We are looking for a crystal among 12 crystals that contain magnesium with a band gap of 4.027 eV, give or take 0.200 eV. Each candidate is calculated in turn with SCAN in VASP. Before these calculations, all structures were relaxed with HSE06. Known mean atomic mass of the candidates:

```
candidate      structure  mean atomic mass (u)
MgS             wurtzite                    28
MgAg2SnTe4           I-4                   109
MgAg2SnTe4         I-42m                   109
MgIn2SnAs4           I-4                    84
Mg2PN3            Cmc2_1                    20
MgHgS2                Cm                    72
Mg2GeO4            I-42d                    26
MgGeO3              Cmcm                    29
MgGeO3               R-3                    29
MgSe         zinc blende                    52
MgIn2SnAs4          Aem2                    84
Mg2C        antifluorite                    20
```

The choice is guided by a trend seen in earlier results for crystals that contain magnesium: the ones with a higher mean atomic mass mostly have a smaller band gap.

First up is Mg2PN3, with a band gap of 4.314 eV. That is too high. The next candidate, MgS, has a higher mean atomic mass (28 u) and gives 4.128 eV. This is close enough to the target of 4.027 eV, so the search ends with this crystal after two runs.